### Thickness of a film with (111) faces needed for a chosen band gap in Na2S (antifluorite)

Question: at which thickness of a film with (111) faces does the band gap of Na2S (antifluorite) reach 2.97 eV, within 0.01 eV? We answer this with r2SCAN calculations in VASP. Only the settings 3.8, 7.5, 11.3 and 15.1 Å are available for runs.

The search begins at 11.3 Å, with a result of 3.00 eV. We are above the target. With one point the direction is unclear, so the next run is at 3.8 Å. It yields 2.88 eV.

The target lies between the results at 3.8 Å and 11.3 Å. So the next run is at 7.5 Å, between them. It gives 2.97 eV. This value is close enough to the target of 2.97 eV. The search took three runs.